Which biaxial strain in the (0001) plane gives WS2 (R3m) a mean nearest-neighbour distance of 2.3970 Å, within 0.0010 Å? Calculations with PBE+D3(BJ) in GPAW settle this. Only -3.6, -2.4, -1.2 and 0 % are available as settings for the runs.

Starting at 0 %, we obtain 2.4076 Å.
The current value is too high. Physics tells us that stretching a crystal usually moves its atoms apart. On that basis we pick −2.4 % next and get 2.3934 Å.
The target lies between the results at −2.4 % and 0 %, so we try −1.2 %, which lies between them. It gives 2.4002 Å.
We find no setting that hits 2.3970 Å. The results for −2.4 % and −1.2 % sit on either side of it, both outside the tolerance. Of the two, −1.2 % is closer, with 2.4002 Å. A straight line through both results crosses 2.3970 Å near −1.8 %.